The task is to find, among 14 crystals of four elements, one whose longitudinal speed of sound is 5.24 km/s to within 0.20 km/s. Each candidate is calculated in turn with SevenNet-0 in SevenNet. The mean atomic mass is already known for every candidate, as listed below.

| candidate | structure | mean atomic mass (u) |
|---|---|---|
| Zn3AlGaO6 | R3m | 35.3 |
| Sr2ZrNbO6 | P4/mmm | 45.5 |
| Ba2NbInO6 | Amm2 | 57.8 |
| ZnAgAsO4 | I-4 | 44.6 |
| NiPd2PtSi4 | Pm | 72.4 |
| CaMoSnO6 | P312 | 39.0 |
| TaWMoP3 | P3m1 | 92.3 |
| Ti3SnPb2O9 | P-3m1 | 54.7 |
| Al2Ga2SiO8 | Cm | 26.9 |
| Sr2TiPbO6 | P4/mmm | 52.6 |
| AlGaB2N4 | P3m1 | 21.8 |
| Zn3CdHgS5 | R3m | 66.9 |
| ZrNbV2N4 | P4/mmm | 42.8 |
| KTlSnF6 | P3m1 | 52.9 |

Among crystals of four elements, a higher mean atomic mass mostly goes with a lower longitudinal speed of sound, according to earlier results. This helps us choose the next candidate. Our first choice is ZnAgAsO4, which gives 3.81 km/s. The value falls short, which points to a crystal with a lower mean atomic mass. For Al2Ga2SiO8 (mean atomic mass 26.9 u) the calculation yields 8.05 km/s. From a straight line through the last two results we estimate a mean atomic mass of 38.6 u. The nearest candidate left is CaMoSnO6, with 39.0 u, giving 5.36 km/s. Since this crystal meets the target, the search is finished after three runs.